Finding the strain along [001] under uniaxial stress that sets the band gap of SiGeO4 (C2)

Target: a band gap of 5.110 eV for SiGeO4 (C2), within 0.008 eV. Setting: strain along [001] under uniaxial stress. Method: r2SCAN in GPAW. Calculations are available only at 0, +1.5, +3 and +4.5 %.

Run one uses +4.5 % and gives 5.255 eV. The search began at an end of the available settings. That result exceeds the target. The next candidate is +1.5 %, on the only side left. It yields 5.115 eV. It matches the target of 5.110 eV within the tolerance. No further runs are needed.